Finding the thickness of a hydrogen-capped film with (110) faces that gives SnC (zinc blende) the ionisation energy I want

The question is at which thickness of a hydrogen-capped film with (110) faces the ionisation energy of SnC (zinc blende) reaches 4.68 eV, within 0.02 eV, and PBEsol calculations in Quantum ESPRESSO 7.5 are used to find it. Keep in mind that the available settings are limited to 3.6, 5.3, 7.1 and 8.9 Å.

The first run, at 7.1 Å, gives 4.58 eV. That is too low, and since a single run does not show which way to go, a second run was made at 5.3 Å, giving 4.69 eV. This is close enough to the target of 4.68 eV, and the search ends after two runs.